We searched for the biaxial strain in the (001) plane that brought the maximum atomic spin moment of Fe4Ni (Fmmm) to 2.249 μB, within 0.008 μB, using PBEsol calculations in VASP. Only the settings -2, -1, 0, +1 and +2 % were accessible to the calculations.

Starting at 0 %, the calculation returned 2.332 μB. This came out too high, but one run alone did not show the direction, so a second run followed at +2 %, giving 2.414 μB. A straight line through the last two runs reached the target at about -2.0 %. The nearest available setting was -2 %, which gave 2.250 μB. This met the requirement, and no further runs were made.